Which of 12 crystals of space group Cm has a band gap of 3.65 eV, within 0.20 eV? We calculate band gap for one candidate at a time, at the HSE03 level with VASP 6.6.1. Prior to these calculations, the geometries were relaxed using r2SCAN.

Each candidate's mean atomic mass, available beforehand, is tabulated below.

| candidate | mean atomic mass (u) |
|---|---|
| YScO3 | 36 |
| Ga2PN | 46 |
| AlGa5In2As8 | 75 |
| Mg2SiGeO6 | 25 |
| Mg2Ge2Te3S3 | 67 |
| YSc4InN6 | 39 |
| Mg2SiSnO6 | 29 |
| Al2PN | 25 |
| In2PN | 69 |
| KTlAg6Se4 | 101 |
| Sc4AsN3 | 37 |
| YSc4AlN6 | 32 |

For crystals of space group Cm, earlier results show that a higher mean atomic mass mostly goes with a smaller band gap. This trend guides the choice of the next candidate.

We begin with YSc4AlN6, obtaining 0.96 eV. Since the value is too low, Mg2SiGeO6 is tried next, having a lower mean atomic mass of 25 u. It yields 5.12 eV. A higher mean atomic mass is needed, and Mg2SiSnO6 (29 u) is calculated next, returning 3.66 eV. Matching the target of 3.65 eV, this crystal is the one sought, found after three runs.